Target lattice parameter a for SiGeSnS6 (Cc): search over pressure

For SiGeSnS6 (Cc), the pressure giving a lattice parameter a of 12.87 Å within 0.02 Å is located by calculations with PBE in GPAW. Calculations are available only at the following settings: 0, 1, 2 and 3 GPa.

Starting at 0 GPa, the calculation returns 13.05 Å. It is known that pressure usually shortens the lattice parameters. As the value was too high, the search moved to 2 GPa, and the result was 12.73 Å. A straight line through the last two runs reaches the target at about 1.1 GPa. The nearest available setting is 1 GPa, which gives 12.88 Å. The deviation from the target is within the tolerance. The search therefore ends.